# Which pressure gives Mo (bcc) the wanted Drude plasma energy

Here is how I found the pressure at which Mo (bcc) has a Drude plasma energy of 8.75 eV, to within 0.01 eV. All runs were done with revPBE in FLEUR MaX-R8.1. The geometries come from an earlier relaxation with PBE, not from these calculations. Runs are possible only at 0, 1.5, 3 and 6 GPa, so that is the set of settings to choose from.

At 1.5 GPa, the first calculation came out at 8.57 eV. Since the result was too low and one point alone gives no direction, I added a run at 3 GPa, which came out at 8.64 eV. A linear estimate from the last two runs gives roughly 5.4 GPa, and since 6 GPa is the nearest available setting, I ran that and obtained 8.75 eV. Since this lies within the tolerance, the search was complete after three runs.